# Maximum zone-centre vibration frequency of BN (zinc blende) as a function of share of B replaced by Al

Calculations with PBEsol in Quantum ESPRESSO are used to find a suitable share of B replaced by Al for BN (zinc blende). The target is a maximum zone-centre vibration frequency of 765 cm⁻¹. The tolerance is 20 cm⁻¹. The available settings are limited to 0, 25, 50, 75 and 100 %.

The starting setting is 25 %. The calculated value there is 1020 cm⁻¹. This value is too high. A single run does not show which direction lowers it. A second run is therefore made at 0 %. It gives 1151 cm⁻¹. A linear estimate from the last two runs puts the target near 74 %. The closest setting that can be used is 75 %. It gives 759 cm⁻¹. The result matches the target of 765 cm⁻¹ within the tolerance. No further runs are needed.